r2SCAN-L calculations in VASP are run on 9 crystals of space group P3m1, one at a time, until one shows a volume per atom of 14.5 Å³ within 0.6 Å³. The mean atomic mass of each candidate is known in advance and given below.

| candidate | mean atomic mass (u) |
|---|---|
| Al2Cu3Ag | 58.7 |
| In2Cu3Ag | 88.0 |
| Zn3TeS2 | 64.6 |
| Cd3TeS2 | 88.2 |
| In4PN3 | 66.5 |
| NbWSi2C4 | 47.6 |
| InAuPd2Sn | 128.7 |
| Hg3TeS2 | 132.2 |
| Zr2HfSiC4 | 54.6 |

Earlier calculations on crystals of space group P3m1 show mean atomic masses and volumes per atom rising mostly together: a higher mean atomic mass tends to come with a larger volume per atom. The search relies on this. Zn3TeS2 is calculated first and gives 22.5 Å³. The value is too high. Moving to a lower mean atomic mass, we take NbWSi2C4, whose mean atomic mass is 47.6 u, and obtain 11.9 Å³. Drawing a straight line through the last two points gives a mean atomic mass of about 51.8 u for the target. Zr2HfSiC4, with 54.6 u, is the nearest remaining candidate and gives 14.8 Å³. This crystal is the one that was looked for, so the search ends after three runs.